At which biaxial strain in the (001) plane does ZnGa2S4 (I-4) reach a band gap of 2.438 eV, within 0.002 eV? This is answered with AM05 calculations in VASP 6.6.1. Only the settings -2, -1, 0, +1 and +2 % are available for calculation.

Run 1 is at +2 % and gives 2.275 eV. A value that is too low at the end of the range leaves only one direction open. This was the case for the first run. The next run used 0 %. The calculation gave 2.424 eV. The direction was right, but the step was short. At -1 %, further on, the result is 2.439 eV. This is within the tolerance. The search is complete. Interpolation between the runs puts exactly 2.438 eV at about -0.93 %.